## Finding the share of S replaced by Se at which TiSnS4 (single layer) reaches a target lattice parameter a

Calculations with PBE in VASP are used to determine the share of S replaced by Se at which the lattice parameter a of TiSnS4 (single layer) equals 3.615 Å, within a tolerance of 0.005 Å. Only the settings 0, 25, 50, 75 and 100 % can be used in the calculations.

The first run, at 100 %, gives 3.647 Å. An initial value above the target, obtained at the limit of the range, left settings on only one side to try. Next was 75 %: 3.617 Å. This agrees with the target of 3.615 Å within the tolerance, which concludes the search after two runs.